The aim is to find, among 11 crystals of space group Cmcm that contain germanium, a crystal with a volume per atom of 16.44 Å³, allowing 0.60 Å³. Calculations with PBE in VASP 6.6.1 are done for one candidate after another.

We start from the mean atomic mass of the candidates, which is known and listed here.

```
candidate     mean atomic mass (u)
TlGeI3                         132
LaMn6Ge4P2                      63
Ta2Ga2Co5Ge3                    84
V2Ni5Ge5                        63
Lu3Cr2Ge3                      106
Sc3Fe2Ge3                       58
Pt3Ge2                         146
V2CuGe4                         65
V3Ni2Ge3                        61
Ge3Pb                          106
Ba2Cr2Ir4Ge3                   124
```

Among crystals of space group Cmcm that contain germanium, a higher mean atomic mass has mostly gone together with a larger volume per atom in earlier results, and the search makes use of this.

The first candidate is TlGeI3, and its volume per atom comes out as 38.36 Å³. As the value is too high, the next candidate should have a lower mean atomic mass. For Sc3Fe2Ge3, with 58 u, the calculation gives 16.74 Å³. Since this result falls within the tolerance, this is the crystal that was sought, found after two runs.